Task: find the biaxial strain in the (001) plane at which the c-axis lattice thermal conductivity at 300 K of Si (diamond) reaches 138.8 W/(m K), within 0.7 W/(m K). Calculations use PET-OMat-S in UPET. The available settings are limited to -1, -0.5, +0.5 and +1 %, and no runs are possible in between.

A first run at -0.5 % gives a value of 150.1 W/(m K).

Above target. A run at +1 % is added to determine the direction and returns 139.2 W/(m K).

That meets the target of 138.8 W/(m K) within the set tolerance, so no further runs are needed.